This search varies the share of Te replaced by Se for MgZnCd2Te4 (I-4). The target is a formation energy of -0.55 eV/atom, give or take 0.01 eV/atom. The calculations use PBEsol in the unnamed code. Calculations can be done for 0, 25, 50, 75 and 100 % and for no other setting.

A run at 0 % comes first. It gives -0.49 eV/atom. The first run sat at the edge of the available settings. Its value came out too high. All remaining candidates lie on one side, and 25 % is next. It yields -0.55 eV/atom. This falls within the tolerance of the target value, -0.55 eV/atom. The search ends after two runs.